# The band gap of GaInSeS (R3m) as a function of the strain along [11-20] under uniaxial stress

To determine the strain along [11-20] under uniaxial stress at which GaInSeS (R3m) attains a band gap of 1.240 eV, within 0.030 eV, a series of HSE06@PBE calculations was carried out in GPAW. The atomic positions and cell shapes had been optimized beforehand with r2SCAN+D3(BJ). Calculations are available only at -3, -1.5, 0, +1.5 and +3 %, so the search is confined to these settings.

At 0 %, the initial run yields 1.558 eV.

The value is too high, but the direction of the required change is not yet known. A calculation at -3 % gives 1.820 eV.

A linear estimate based on the two most recent runs places the target near +3.6 %, so the next calculation is made at +3 %, the closest available setting. It yields 1.252 eV.

With 1.252 eV at +3 %, the value agrees with the target of 1.240 eV, which completes the search.